### Setting the mean nearest-neighbour distance of Al2AsP (P3m1): a search over biaxial strain in the (0001) plane

Target: a mean nearest-neighbour distance of 2.4410 Å for Al2AsP (P3m1), within 0.0010 Å. Variable: biaxial strain in the (0001) plane. Method: PBE in CP2K 2026.2. Runs are available only at 0, +1.2, +2.4 and +3.6 %.

At 0 % the result is 2.4113 Å.
The result so far is too low, and stretching a crystal usually moves its atoms apart. This points to +2.4 %, which gives 2.4330 Å.
The last two runs, joined by a straight line, put the target near +3.3 %. The run at +3.6 %, the closest setting available, gives 2.4408 Å.
The target is 2.4410 Å, and this result is within tolerance. The search ends after three runs.